At which biaxial strain in the (100) plane does the mean nearest-neighbour distance of RuAs2 (Pnnm) reach 2.451 Å, within 0.001 Å? Calculations with PET-OMat-S in UPET answer this. Calculations are available only at the following settings: -2.25, -1.5, -0.75 and 0 %.

The search begins at 0 %, where the result is 2.468 Å. The value so far is too high. Since stretching a crystal usually moves its atoms apart, the next setting should lie on the side this indicates, so we try -0.75 %. It gives 2.459 Å.

A straight line through the last two runs reaches the target at about -1.42 %. The nearest available setting is -1.5 %, which gives 2.451 Å. This is within the tolerance of the target, so the search ends here.